In this section, 9 crystals that contain palladium were searched for one with a mean nearest-neighbour distance of 2.6401 Å to within 0.0100 Å. The runs were made one after another with PET-OMat-S in UPET 0.3.1.

The values of the mean atomic mass, known in advance for each candidate, are collected below.

```
candidate     structure  mean atomic mass (u)
ZnNiAuPd          F-43m                106.87
Co3Pd3Sb2          P4mm                 92.45
Lu2InPd2         P4/mbm                135.52
Pd2SiGe          Pmn2_1                 78.39
In8CoCuPd2         P422                104.49
GaPd2              Pnma                 94.19
NiPd5Ge3           Amm2                 89.85
Ag2Au3Pd4Sn3      P-3m1                132.37
Mg4ZnPd            C2/m                 44.84
```

Among crystals that contain palladium, a higher mean atomic mass had mostly gone with a larger mean nearest-neighbour distance in earlier results. The choice of candidates followed this trend.

For Lu2InPd2, the first candidate, the mean nearest-neighbour distance was 2.8491 Å.

The result exceeded the target, and a candidate with a lower mean atomic mass was chosen, Co3Pd3Sb2 at 92.45 u. This gave 2.6455 Å.

The crystal examined last was accordingly the one being looked for.